We look for the share of Sb replaced by Bi that gives Li3Sb (Fm-3m) a density of 4.391 g/cm³, to within 0.080 g/cm³, using PBE in CP2K 2026.2. We can run the calculations only at 0, 33.3, 66.7 and 100 %.

We begin with 33.3 %, which yields 3.870 g/cm³. That is too low, and one run does not show which way to go. A second run at 0 % gives 3.311 g/cm³. The linear estimate from the last two runs points to 64 %. We run at 66.7 %, the closest setting we have, and get 4.395 g/cm³. The result falls within the tolerance, and the search ends.